# Screening crystals of two elements for a target maximum atomic orbital moment

The aim is to find which of 10 crystals of two elements has a maximum atomic orbital moment of 0.033 μB, within 0.003 μB. The maximum atomic orbital moment is calculated with r2SCAN+SOC in VASP, one candidate at a time. The underlying structures come from a prior relaxation with PBEsol.

Earlier calculations give the maximum atomic spin moment of each candidate, listed below.

| candidate | structure | max. spin moment of an atom (μB) |
|---|---|---|
| MnB | Cmcm | 2.18 |
| FeO | I4/mmm | 3.64 |
| CrS | NiAs type | 3.01 |
| CoNi | P4/mmm | 1.93 |
| CoNi5 | C2/m | 1.93 |
| NbFe3 | Cu3Au type | 1.94 |
| CoPd5 | C2/m | 2.31 |
| GdZn | CsCl type | 6.97 |
| TaFe3 | Cu3Au type | 1.92 |
| CrN | I4/mmm | 2.58 |

Earlier results for crystals of two elements show that those with a larger maximum atomic spin moment mostly have a smaller maximum atomic orbital moment, which guides the choice. We start with MnB, which gives 0.015 μB. The result is too low. Next is TaFe3, whose maximum atomic spin moment is smaller (1.92 μB), giving 0.090 μB. Too high, so we move to a larger maximum atomic spin moment: NbFe3, with 1.94 μB, gives 0.068 μB. Search outcome: none found. The rule guiding the search, together with the values obtained so far, points to a maximum atomic spin moment from 1.94 μB to 2.18 μB. None of the remaining candidates lies in this interval. The nearest value, 0.015 μB, was obtained for MnB.